For Ba3SrNb2O9 (P6_3/mmc), we seek the biaxial strain in the (0001) plane at which the density equals 5.50 g/cm³ within 0.01 g/cm³, using PBEsol calculations in VASP 6.6.1. For reference, the available settings are 0, +1, +2 and +3 %, and no others.

At 0 %, the first calculation yields 5.62 g/cm³. A value that is too high calls for a change of setting, and stretching a crystal usually lowers its density. The next choice is +1 %, with a result of 5.56 g/cm³. A straight line through the last two runs reaches the target at about +2.0 %. The nearest available setting is +2 %, which gives 5.50 g/cm³. That is close enough to the target of 5.50 g/cm³, and the search stops here.